Screening crystals of space group P1 that contain nitrogen by band gap

There are 13 crystals of space group P1 that contain nitrogen to choose from. We want one with a band gap of 4.79 eV, give or take 0.09 eV. We calculate one candidate at a time with HSE06@PBE in GPAW 26.7.0. Before these calculations, the structures had been relaxed with a different method, r2SCAN. We already know the mean atomic mass for all candidates. The table shows these values.

```
candidate      mean atomic mass (u)
Si6Ge3Sn3N16                     35
Zn4SiGeSn2N8                     44
Si3GeN4O2                        24
Mg4Si2GeSnN8                     29
MgZnSiGeN4                       31
Zn5CdW2N8                        57
MgZnIn2Si2N6                     38
Mg3CdSi2Ge2N8                    31
SiGe3N4O2                        33
Ta6NbSbN8O8                      64
Hf3Si6Ge3N16                     41
Si5Ge7N16                        31
Mg3Si2Ge2SnN8                    32
```

Earlier results for crystals of space group P1 that contain nitrogen show a trend. Those with a higher mean atomic mass mostly have a smaller band gap. I used this to choose the next candidate.

We start with Zn5CdW2N8. The result is 3.45 eV. The result is below the target. The next candidate should have a lower mean atomic mass. We choose Hf3Si6Ge3N16, at 41 u. It gives 4.34 eV. Fitting a straight line to the last two results, we expect the target at a mean atomic mass of about 33 u. The best match left is SiGe3N4O2, with 33 u. This gives 4.86 eV. That matches the target of 4.79 eV within the tolerance. The search ends with this crystal.